### Screening of crystals of three elements for a target effective electron mass

Among 10 crystals of three elements, the aim was to find one with an effective electron mass of 0.596 mₑ, within 0.010 mₑ. Each candidate was calculated separately with BLYP in SIESTA. The crystal structures used here had been relaxed beforehand with r2SCAN. The table below lists the band gap of each candidate, taken from earlier calculations.

| candidate | structure | band gap (eV) |
|---|---|---|
| YAl5N6 | P4/mmm | 0.68 |
| Ca2GeO4 | Pbam | 2.86 |
| SiCO4 | P-3m1 | 1.88 |
| BaSr2Cl6 | P-6 | 4.75 |
| PbZrO3 | cubic perovskite | 2.42 |
| Al5InN6 | P4/mmm | 2.23 |
| Mg2Zn3O5 | Imm2 | 1.90 |
| Ba2Bi2O5 | P2_1/c | 2.00 |
| SiGeO4 | P-3m1 | 3.71 |
| HfPbO3 | cubic perovskite | 2.50 |

The choice was guided by earlier results for crystals of three elements, in which a larger band gap was mostly found together with a larger effective electron mass.

The search began with SiCO4. Its effective electron mass came out as 0.456 mₑ. Because the result was too low, the search turned to a larger band gap. HfPbO3, with a band gap of 2.50 eV, gave 0.283 mₑ. The result for HfPbO3 did not follow the rule of thumb and moved away from the target. Other factors besides the band gap must have played a part, and the search went on. Since the result was below the target, I moved to a larger band gap and took BaSr2Cl6 (4.75 eV). This gave 0.599 mₑ. The result was within the tolerance, so this crystal was the one looked for.